Search among 13 films with (010) faces for an electron affinity of 3.82 eV, within 0.10 eV. Method: HSE03 in VASP, one candidate per run. Before these calculations, all structures had been relaxed with PBEsol.

Previously calculated band gaps of the candidates are as follows.

| candidate | crystal structure | film | band gap (eV) |
|---|---|---|---|
| In3Sb2P(010) | Imm2 | 13.4 Å | 0.90 |
| GeSnTe2(010) | Cm | 8.6 Å | 0.75 |
| AlH3(010) | Pnnm | 3.7 Å | 4.12 |
| Al5As3P2(010) | Cm | 5.9 Å | 0.75 |
| Al4Sb3As(010) | Cm | 8.6 Å | 1.21 |
| Ge2SnTe3(010) | Cm | 6.4 Å | 0.73 |
| SnS(010) | Pnma | 4.0 Å | 1.68 |
| Na2SO4(010) | Fddd | 7.3 Å | 5.61 |
| HfTiO4(010) | P2_1/m | 7.7 Å | 5.23 |
| AlGa3Sb4(010) | Cm | 10.8 Å | 0.89 |
| Cu2SnS3(010) | Cc | 17.1 Å | 0.65 |
| GeSnO4(010) | P2_1/c | 9.3 Å | 3.12 |
| YScInN3(010) | Imm2 | 9.4 Å | 2.16 |

Guide for the choice: in earlier results on films with (010) faces, those with a larger band gap mostly had a smaller electron affinity.

The first candidate is Cu2SnS3(010), with an electron affinity of 4.82 eV.

Above target. YScInN3(010), whose band gap is larger at 2.16 eV, gives 2.15 eV.

From a straight line through the last two points, the target corresponds to a band gap of about 1.22 eV. Al4Sb3As(010), at 1.21 eV, comes nearest among those left and yields 4.09 eV.

By a linear estimate from the last two results, the target lies at about 1.34 eV in band gap. Next is SnS(010) (1.68 eV): 3.78 eV.

With a target of 3.82 eV, this crystal meets the criterion, and no further crystals are needed.